This search covers 10 indium-doped crystals. It seeks a substitution energy of 2.487 eV (tolerance 0.200 eV) and calculates it with PBE in VASP for one candidate at a time.

For each candidate, the change in volume per atom from earlier calculations is as follows.

```
candidate  crystal structure                                                             defect  change in volume (%)
LiAg                    R-3m                                         In-doped, cell of 32 atoms                  1.37
Ge3N4                  Fd-3m                                         In-doped, cell of 28 atoms                  3.56
BaTiO3              P6_3/mmc                                         In-doped, cell of 30 atoms                  3.90
Y3SiBrN4               P-43m                                         In-doped, cell of 36 atoms                 −0.01
TiN                rock salt                                         In-doped, cell of 32 atoms                  2.48
ScCuSi                 P-62m                                         In-doped, cell of 27 atoms                  2.45
LiMg2Pt                 R-3m  In-doped, +2% biaxial strain in the (111) plane, cell of 32 atoms                  0.87
Si5Sn                   P2/m                                         In-doped, cell of 24 atoms                 −0.28
Si3Ge3N8                  R3                                         In-doped, cell of 28 atoms                  3.47
LiTlPd2               I4/mmm                                         In-doped, cell of 32 atoms                 −0.49
```

Earlier results show a pattern for indium-doped crystals. Those with a larger change in volume per atom mostly also have a higher substitution energy, which guides the next pick.

The search starts with In-doped LiAg, which gives −0.178 eV. That is too low, so a crystal with a larger change in volume per atom is next: In-doped Si3Ge3N8, at 3.47 %. It gives 2.500 eV. This is the crystal the search was for, and no further candidate is checked.